Which of 9 crystals that contain aluminium has a formation energy of −0.6564 eV/atom, to within 0.0500 eV/atom? To answer this, the formation energy is calculated with PET-MAD-S 1.6+D3(BJ) in UPET 0.3.1 for one candidate at a time. The mean nearest-neighbour distance of each candidate is known from earlier calculations and is listed below.

| candidate | structure | mean nearest-neighbour distance (Å) |
|---|---|---|
| Y6AlInN8 | C2/m | 2.3231 |
| Al2Ga3InSb6 | Cm | 2.6587 |
| Y3Al5N8 | Cmm2 | 2.0736 |
| AlB7N8 | Imm2 | 1.4736 |
| AlGa3Bi2As2 | Cm | 2.5249 |
| Al5InAs2P4 | Cm | 2.3926 |
| InAlSb2 | F-43m | 2.7037 |
| AlGa2As3 | Cmc2_1 | 2.4424 |
| AlInB6P4N4 | Pm | 1.7066 |

In earlier results for crystals that contain aluminium, the mean nearest-neighbour distance and the formation energy mostly rise together, those with a larger mean nearest-neighbour distance having a higher formation energy. This serves as a guide to the choice.

For InAlSb2, the first candidate, the calculation yields −0.1999 eV/atom. This result is too high, so a crystal with a smaller mean nearest-neighbour distance is taken next: Al5InAs2P4, with a mean nearest-neighbour distance of 2.3926 Å. It gives −0.6000 eV/atom. Drawing a straight line through the two most recent results, the target corresponds to a mean nearest-neighbour distance of approximately 2.3487 Å. The closest remaining candidate is Y6AlInN8, at 2.3231 Å, which gives −1.6767 eV/atom. The search concluded without a result after three runs. Taken together with the guiding criterion, the computed values indicate a mean nearest-neighbour distance between 2.3231 Å and 2.3926 Å for the sought crystal, but no untried candidate lies within that range. Of the crystals studied, Al5InAs2P4 came nearest, with −0.6000 eV/atom.